**Finding the share of B replaced by C that gives YB6 (Pm-3m) a chosen density of states near the Fermi level**

At which share of B replaced by C does the density of states near the Fermi level of YB6 (Pm-3m) equal 0.201 states/eV per atom, within 0.010 states/eV per atom? Calculations with r2SCAN in VASP settle it. Only 0, 4.17, 8.33 and 16.67 % can be used. Other settings are not available for runs.

At 8.33 %, the first calculation gives 0.163 states/eV per atom. The value is too low. With only one run, the right direction is unclear. The second run, at 4.17 %, gives 0.123 states/eV per atom. The value moved away from the target. So the search turns round, to 16.67 %. The result is 0.227 states/eV per atom. No available setting reaches 0.201 states/eV per atom within the tolerance. The target lies between the results of 8.33 % and 16.67 %, which are neighbours. Of these, 16.67 % is closer, at 0.227 states/eV per atom. The line joining the two results meets the target at about 13.3 %.